Among 12 crystals that contain aluminium, we want one whose minimum direct gap comes to 4.208 eV, within 0.200 eV. The calculations use r2SCAN+rVV10 in VASP, one candidate at a time. The crystal structures themselves come from an earlier relaxation with r2SCAN, a separate method. The table below lists the mean atomic mass of each candidate, which we already know.

```
candidate     structure  mean atomic mass (u)
AlGa3As3N          Pmm2                  59.4
AlGa2AsP2          Imm2                  50.5
Al2O3              Cmcm                  20.4
Al2In4Sb3As3         C2                  91.9
KAlTeS             Pmm2                  56.4
Al2Ga3Sb5          Imm2                  87.2
AlGa2InSb4          R3m                  96.0
TaAl2BiO8            P2                  47.7
SrHfAl2O6        P4/mmm                  41.6
LaScAl2O6         P-3m1                  33.4
SrHfAl2O6         I-42m                  41.6
AlGa4In3As8          Pm                  78.1
```

Here is a helpful pattern from earlier results: among crystals that contain aluminium, the minimum direct gap mostly falls as the mean atomic mass rises. So we let the mean atomic mass guide our choice.

1. We start with AlGa3As3N. Its minimum direct gap comes out as 0.251 eV.
2. Since the result is too low, the next candidate should have a lower mean atomic mass. We take Al2O3 (20.4 u) and get 5.576 eV.
3. If we draw a straight line through the last two results, the target falls at a mean atomic mass of about 30.4 u. The closest remaining candidate is LaScAl2O6 (33.4 u), which gives 4.215 eV.

This is the one we were after, with the target of 4.208 eV met, and the search ends after three runs.